## A target elastic constant C12 among crystals of space group R-3m that contain carbon

Which of 12 crystals of space group R-3m that contain carbon has an elastic constant C12 of 75.3 GPa, within 5.0 GPa? I calculate the elastic constant C12 with PET-OMAD-S in UPET 0.3.1, one candidate at a time. The table shows the volume per atom of the candidates, taken from earlier calculations.

\begin{tabular}{lr}
\hline
candidate & volume per atom (Å³) \\
\hline
SrAs2C & 33.258 \\
Zr5C2N3 & 12.162 \\
TiB12C2 & 7.643 \\
Nb2V2WC5 & 9.965 \\
TaW2C & 13.870 \\
Al4C3 & 11.488 \\
AlB12C2 & 7.672 \\
In2TeC & 19.902 \\
Zr5Al2C3 & 16.138 \\
AlW2C & 13.052 \\
Hf2AlC & 16.290 \\
TiTaC2 & 10.419 \\
\hline
\end{tabular}

Within crystals of space group R-3m that contain carbon, the earlier data show that a larger volume per atom usually means a lower elastic constant C12. This guides which crystal I look at next. The first candidate is In2TeC. Its elastic constant C12 comes out as 60.9 GPa. To bring the value up, I go to a crystal with a smaller volume per atom: Hf2AlC (16.290 Å³). It gives 62.4 GPa. That is too low, so I turn to a crystal with a smaller volume per atom: Zr5Al2C3, whose volume per atom is 16.138 Å³. It gives 74.9 GPa. This candidate is the one I wanted, found after three runs.